This report covers a search for the pressure that gives CoIrGe (P6_3/mmc) a volume per atom of 12.535 Å³ within 0.030 Å³, based on PET-MAD-S 1.6 calculations in UPET 0.3.1. The available settings are limited to 0, 3, 6 and 12 GPa, and no runs are possible in between.

The initial calculation is made at 6 GPa and returns 12.407 Å³.
Status: the value is too low. It is known that pressure lowers the volume per atom. Setting 0 GPa lies on the side this indicates, and its result is 12.707 Å³.
By a linear estimate the target lies at about 3.4 GPa. The nearest setting, 3 GPa, is run next and gives 12.552 Å³.
That meets the target of 12.535 Å³ within the set tolerance, so no further runs are needed.